This search looks for the biaxial strain in the (001) plane that gives MgZnS2 (P-4m2) a band gap of 2.47 eV, allowing 0.01 eV. All runs are done in GPAW with LDA. For this search, runs are limited to -0.75, 0, +0.75 and +1.5 %.

The first run, at 0 %, gives 2.58 eV. Too high. A second run at +0.75 % is needed to see which way the value moves. It gives 2.53 eV.

A straight line through the two latest results gives about +1.65 %. The nearest setting that can be used is +1.5 %. It gives 2.47 eV. The result matches 2.47 eV within the tolerance. The search ends here.